I went looking among 10 crystals of space group I4/mmm for one with a density of 6.2 g/cm³ (tolerance 0.4 g/cm³), running VASP 6.6.1 with PBE on one candidate after another.

The mean atomic mass is already known for every candidate, and I list it below.

```
candidate	mean atomic mass (u)
La4O	114
Mg4S	26
Zr2F	67
HfC	95
Mg2CdS3	43
Mg3Si	25
B5P3	18
GaW2	146
Ho2Sb2N	117
Sb2Se3	96
```

The choice was guided by earlier results on crystals of space group I4/mmm: those with a higher mean atomic mass mostly also have a higher density. The first candidate was B5P3. Its density is 3.4 g/cm³. As the last result was too low, the search moved to a higher mean atomic mass and took Mg2CdS3 (43 u), giving 3.8 g/cm³. That was too low. I tried Zr2F next, with a mean atomic mass of 67 u, which is higher, and found 5.2 g/cm³. Following a straight line through the last two results, the target lies at a mean atomic mass of about 84 u. The nearest crystal left is HfC (95 u), and its result was 12.6 g/cm³. In short, the search is over and nothing matched. The rule behind the search, together with what I have seen so far, puts the wanted mean atomic mass between 67 u and 95 u. Not one of the candidates left to try lies between those values. Across four runs, the closest I came was Zr2F, at 5.2 g/cm³.